We determine at what thickness of a film with (110) faces the band gap of Na2S (antifluorite) comes to 2.13 eV within a tolerance of 0.01 eV. The calculations are carried out with PBEsol in FLEUR. The crystal structures were taken from an earlier relaxation with LDA. Within the present set of calculations, the setting can take only the values 6.8, 11.3, 15.8 and 20.3 Å, and values in between are not accessible.

We begin at 15.8 Å, where the calculation yields 2.36 eV. The first value is above the target, and to learn which direction to take, we perform a second run at 20.3 Å, where the result is 2.38 eV. The previous step led in the wrong direction. We therefore continue at 11.3 Å, on the opposite side, where the result is 2.30 eV. The change moved the value toward the target without reaching it. The next run is therefore made further on, at 6.8 Å, and yields 2.13 eV. The target of 2.13 eV is thus met within the tolerance, which concludes the search.